Which biaxial strain in the (010) plane brings TaNbIn2O8 (P2) to the target minimum direct gap?

We want the biaxial strain in the (010) plane that brings the minimum direct gap of TaNbIn2O8 (P2) to 3.428 eV, allowing 0.020 eV either way. Calculations with PBEsol in VASP settle this. We can only run the calculation at -2.4, -1.2, 0, +1.2 and +2.4 %.

The first run, at 0 %, gives 3.544 eV.

This is above the target, and one point is not enough to show which way to move. A second run at +1.2 % gives 3.440 eV.

That is inside the tolerance for a target of 3.428 eV, so we stop after two runs.